A crystal with an effective electron mass of 0.193 mₑ within 0.010 mₑ is sought among 11 crystals that contain magnesium. The calculations, performed one candidate at a time, employ LDA in CP2K. The following table gives the minimum direct gap of the candidates, taken from previous calculations.

| candidate | structure | minimum direct gap (eV) |
|---|---|---|
| Na2MgSe2 | Ibam | 1.9 |
| CsMgCl3 | R-3m | 4.9 |
| MgCdSn2P4 | I-4 | 1.0 |
| Mg2SnO4 | Imma | 2.7 |
| MgCdSnO3 | Pmm2 | 0.9 |
| Mg3Zn2O5 | R-3m | 2.4 |
| Mg2GaAgSe4 | I-42m | 1.1 |
| MgGeO3 | R-3 | 4.3 |
| Mg3Zn5Te6Se2 | R3m | 0.8 |
| Mg4PbTe4Se | R3m | 1.5 |
| MgGeO3 | Pnma | 3.3 |

The choice of the next candidate is informed by earlier results for crystals that contain magnesium, in which the effective electron mass tends to be larger where the minimum direct gap is larger. The search starts with Mg2GaAgSe4, which gives 0.116 mₑ. The value lies below the target. The next candidate, Na2MgSe2, has a larger minimum direct gap of 1.9 eV and gives 0.193 mₑ. This identifies the crystal sought, and no further candidates need to be examined.